Task: find the biaxial strain in the (001) plane at which Ni2Cu3 (C2/m) has a strain normal to the plane of 1.356 % (tolerance 0.300 %). Calculations are run with PET-OMat-S in UPET 0.3.1. No settings other than -2.4, -1.2, +1.2 and +2.4 % can be run.

A first run at -2.4 % gives 2.674 %. Because a crystal that is stretched in a plane usually gets thinner across it, and the value obtained so far is too high, the search was moved to +1.2 %. This run gave -1.268 %. By a straight line through the two latest results, the target lies at about -1.2 %. The run at -1.2 %, nearest to it, gives 1.300 %. This is within the tolerance, and the search ends.